### Adjusting pressure to reach a chosen density in Al2O3 (R-3c)

Goal: a density of 4.24 g/cm³ (within 0.01 g/cm³) for Al2O3 (R-3c), to be reached by adjusting the pressure. All runs used PBEsol in VASP. Only the settings 0, 5, 10, 15 and 20 GPa were available for runs.

Run 1 was made at 0 GPa and gave 3.95 g/cm³. Result too low. Because pressure raises the density, the search moved to 5 GPa, which returned 4.03 g/cm³. From a straight line through the last two points, the target lay at about 18.1 GPa. At 20 GPa, the nearest available setting, the result was 4.24 g/cm³. That met the target within the tolerance. The search was closed after three runs.